At which biaxial strain in the (10-10) plane does the band gap of TiO2 (P6_222) reach 3.356 eV, within 0.005 eV? I answer this with optB88-vdW calculations in CP2K 2026.2. I can give results for -2, -1, 0, +1 and +2 % only, since these are the settings at which runs are possible.

The run at -2 % comes first and gives 3.369 eV. At the extreme setting used first, the computed value is too high. The remaining settings lie on a single side, and -1 % is taken next. It gives 3.356 eV. This falls within the tolerance, so I ended the search.